A search over crystals of space group Pa-3 for a chosen value of volume per atom

Which of 9 crystals of space group Pa-3 has a volume per atom of 20.939 Å³, to within 0.700 Å³? We calculate the volume per atom with PBEsol in VASP 6.6.1, one candidate at a time. We start from the mean atomic mass of the candidates, known in advance and given in the following table.

```json
[
  {"candidate": "SnP2", "mean atomic mass (u)": 60.2},
  {"candidate": "SiAs2", "mean atomic mass (u)": 59.3},
  {"candidate": "RhSe2", "mean atomic mass (u)": 87.0},
  {"candidate": "AlN", "mean atomic mass (u)": 20.5},
  {"candidate": "MgTe2", "mean atomic mass (u)": 93.2},
  {"candidate": "TiO2", "mean atomic mass (u)": 26.6},
  {"candidate": "BaSb2", "mean atomic mass (u)": 127.0},
  {"candidate": "CdS2", "mean atomic mass (u)": 58.8},
  {"candidate": "CdSe2", "mean atomic mass (u)": 90.1}
]
```

For crystals of space group Pa-3, earlier results suggest that mean atomic mass and volume per atom mostly rise together. A candidate with a higher mean atomic mass is therefore likely to have a larger volume per atom, and we choose accordingly. Our first candidate, SiAs2, has a volume per atom of 18.277 Å³. Too low, then, and so the next candidate should have a higher mean atomic mass. We take SnP2 (60.2 u) and find 20.783 Å³. That is close enough to the target of 20.939 Å³, so this crystal is our answer.